For K2TaNbO6 (Pm), the mean nearest-neighbour distance depends on the biaxial strain in the (001) plane. We look for the setting that gives 2.0839 Å, within 0.0010 Å, using PBEsol in the unnamed code. Runs can only be made at -2.25, -1.5, -0.75 and 0 %.

The search begins at 0 %, and this run gives 2.0988 Å. Here the result is too high. Since stretching a crystal usually moves its atoms apart, we can tell where to look rather than guess. The next run uses -0.75 %, and it yields 2.0929 Å.

The direction was right and the step too short. A run further on, at -1.5 %, gives 2.0837 Å. That value is near enough to the target, so we stop after three runs.